At which biaxial strain in the (100) plane does the maximum atomic spin moment of Mn2CoNi (Pmmm) reach 2.730 μB within 0.010 μB? Determined by calculations with PBEsol in VASP. Geometries come from a relaxation with PBE. The available settings are limited to 0, +0.75, +1.5 and +2.25 %.

The first run, at 0 %, gives 2.445 μB. The first run used the extreme setting, and its value was too low, so only settings on one side remain. Next is +1.5 %, giving 2.660 μB. A straight line through the last two runs reaches the target at about +1.99 %. The nearest available setting, +2.25 %, gives 2.733 μB. The search is complete after three runs, as this result lies within tolerance.

Below are all runs, in the order they were made.

```
strain (%)  max. spin moment of an atom (μB)
0                                      2.445
1.5                                    2.660
2.25                                   2.733
```